### Finding the biaxial strain in the (001) plane that gives Sr2SnO4 (I4/mmm) the band gap we want

Which biaxial strain in the (001) plane gives Sr2SnO4 (I4/mmm) a band gap of 2.26 eV, to within 0.02 eV? We find out by calculating with PBE in CP2K. The runs are limited to -1.5, -0.75, 0, +0.75 and +1.5 %, and nothing in between.

At +1.5 %, our first calculation gives 2.10 eV. Starting at an end of the range, we get a value that is too low. That leaves one direction to search in. 0 % comes next and gives 2.25 eV. That is within the tolerance, so we stop here after two runs.